Which strain along [0001] under uniaxial stress gives AlCuO2 (P6_3/mmc) a band gap of 3.957 eV, allowing 0.030 eV? The answer comes from calculations with GLLB-SC, run in GPAW. Before these calculations, all structures were relaxed with a different method, PBEsol. Runs can only be done at -4.5, -3, -1.5 and 0 %. Nothing in between is available.

A first run at 0 % gives a value of 3.420 eV.

Run 1 was at an end of the available range. The value was too low. The search continues on the one remaining side. Setting -3 % gives 3.773 eV.

From a linear estimate through the last two points, the target lies near -4.6 %. The closest available setting, -4.5 %, yields 3.944 eV.

This lies within the tolerance, and the search ends.

Below, the runs discussed above are listed in the sequence in which they were performed.

```
strain (%),band gap (eV)
0,3.420
-3,3.773
-4.5,3.944
```